We have 12 crystals of space group C2/m and want the one whose shear modulus is 38.8 GPa, give or take 6.0 GPa. Each candidate is calculated separately with PET-OMat-S in UPET 0.3.1.

Previous calculations have already provided the mean nearest-neighbour distance of all candidates, as shown here:

```json
[
  {"candidate": "Ru3OsP8", "mean nearest-neighbour distance (Å)": 2.2909},
  {"candidate": "Al6Sn", "mean nearest-neighbour distance (Å)": 2.8288},
  {"candidate": "ScAlGa6N8", "mean nearest-neighbour distance (Å)": 2.0840},
  {"candidate": "Pb4TeSeS2", "mean nearest-neighbour distance (Å)": 3.0559},
  {"candidate": "Hf2TiMoC4", "mean nearest-neighbour distance (Å)": 2.2203},
  {"candidate": "Mg6TeSe5", "mean nearest-neighbour distance (Å)": 2.7278},
  {"candidate": "Zn5Ni4Pt", "mean nearest-neighbour distance (Å)": 2.5132},
  {"candidate": "Ni2CuRu2", "mean nearest-neighbour distance (Å)": 2.5154},
  {"candidate": "ZrMo3N4", "mean nearest-neighbour distance (Å)": 2.0979},
  {"candidate": "CrWB8", "mean nearest-neighbour distance (Å)": 1.8397},
  {"candidate": "Pb6Te3Se2S", "mean nearest-neighbour distance (Å)": 3.1178},
  {"candidate": "Ta3V2CrC6", "mean nearest-neighbour distance (Å)": 2.1416}
]
```

What helps in picking candidates is that, for crystals of space group C2/m, earlier results mostly pair a larger mean nearest-neighbour distance with a lower shear modulus. Starting with Pb4TeSeS2, the result is 21.8 GPa. Too low. A smaller mean nearest-neighbour distance should help, so Al6Sn is next, with a mean nearest-neighbour distance of 2.8288 Å, and it gives 13.4 GPa. Contrary to the rule of thumb, Al6Sn ends up further from the target, so other things besides the mean nearest-neighbour distance matter. We are below the target, so I chose Mg6TeSe5, which has a smaller mean nearest-neighbour distance (2.7278 Å). The calculation gives 37.9 GPa. So this crystal is the one, found after three runs.